Among 13 crystals of space group P6_3/mmc, we look for a density of 6.16 g/cm³. A deviation of up to 0.50 g/cm³ is accepted. Candidates are calculated one by one with revPBE, using VASP.

Known in advance: the mean atomic mass of each candidate. Here it is:

| candidate | mean atomic mass (u) |
|---|---|
| W | 183.84 |
| Te | 127.60 |
| Bi | 208.98 |
| Al | 26.98 |
| Rh | 102.91 |
| Ta | 180.95 |
| Pd | 106.42 |
| Na3Bi | 69.49 |
| Li | 6.94 |
| B | 10.81 |
| Ag | 107.87 |
| Nb | 92.91 |
| Cd | 112.41 |

Earlier results for crystals of space group P6_3/mmc give a useful rule. A higher mean atomic mass mostly comes with a higher density. So the mean atomic mass guides the choice.

First candidate: Bi. Result: 10.73 g/cm³.

Above the target. Next candidate: Te, with a lower mean atomic mass of 127.60 u. Result: 6.40 g/cm³.

So this is the crystal we were looking for.